### Biaxial strain in the (001) plane and the volume per atom of SiO2 (C2)

The target was a volume per atom of 17.181 Å³, within 0.020 Å³, for SiO2 (C2), to be reached by choosing the biaxial strain in the (001) plane. The calculations were done with PBE in VASP 6.6.1. No runs were possible at settings other than -2.4, -1.6, -0.8 and 0 %.

The first calculation was done at 0 % and gave 17.506 Å³. The last value was too high. The next setting, -0.8 %, was taken from the side indicated by the fact that stretching a crystal usually gives it more volume, and the run gave 17.345 Å³. From the last two runs, a linear estimate placed the target near -1.61 %. The closest setting that could be used was -1.6 %, where the value was 17.184 Å³. Since this lay within the tolerance, the search was complete.